Calculations with MACE-MPA-0 in MACE 0.3.16 are used to find, among 13 crystals that contain magnesium, one with a Young's modulus of 233.8 GPa within 7.0 GPa. Each calculation treats a single candidate. The formation energy of each candidate is known from earlier calculations and is listed in the following table.

```
candidate          formation energy (eV/atom)
MgCd2SnO4 (Pmm2)                      -1.5549
KMgHBr2 (Pmmm)                        -1.2644
Mg5ZnS6 (Cmmm)                        -1.2743
LaMg (CsCl type)                      -0.1169
MgAs2O6 (P-42_1m)                     -1.5900
MgBeO2 (Cm)                           -2.6761
MgCuSeS (P3m1)                        -0.6996
MgZnSe2 (Pmc2_1)                      -0.9791
MgZnCd2S4 (Amm2)                      -0.8456
MgZn4CdO6 (P3)                        -1.6943
MgTa2SiO8 (P2)                        -2.9305
MgZn2HgO4 (P3m1)                      -1.5156
MgZn4O5 (R-3m)                        -1.7128
```

Among crystals that contain magnesium, a higher formation energy has mostly gone with a lower Young's modulus in earlier results, and the choice is made accordingly. Starting with MgCd2SnO4, one obtains 38.8 GPa. Since the value is too low, the search moves to a lower formation energy and takes MgTa2SiO8 (-2.9305 eV/atom), which yields 233.6 GPa. The crystal thus meets the target of 233.8 GPa, and no further candidate is examined.